Question: at which share of Cl replaced by Br does the Debye temperature of CuCl (zinc blende) reach 175.39 K, within 0.50 K? I answer it with r2SCAN calculations in the unnamed plane-wave code. My calculations are restricted to 0, 25, 50, 75 and 100 %, so the answer has to come from those runs.

At 0 % the first run gives 185.38 K. My first run was at one end of the range of settings, and its value came out too high. That leaves only settings on one side, so I ran 25 % next. It gives 184.62 K. Still short of the target in the same direction, so next is 75 %. Result: 178.47 K. Closer, but not there yet. I go on to 100 %, which gives 175.06 K. That is inside the tolerance, and I need no further runs.